The task is to find the pressure at which the volume per atom of CaCl2 (rutile) reaches 26.2 Å³, within 0.2 Å³, using SCAN calculations in VASP. Runs are possible at 0, 1.5, 3 and 6 GPa only, so the answer has to be one of these settings.

With the setting at 0 GPa, the first result is 28.1 Å³. So far the result is too high, and because pressure lowers the volume per atom, the search moves to 3 GPa. There the calculation gives 26.3 Å³. This is within the tolerance, and the search ends after two runs.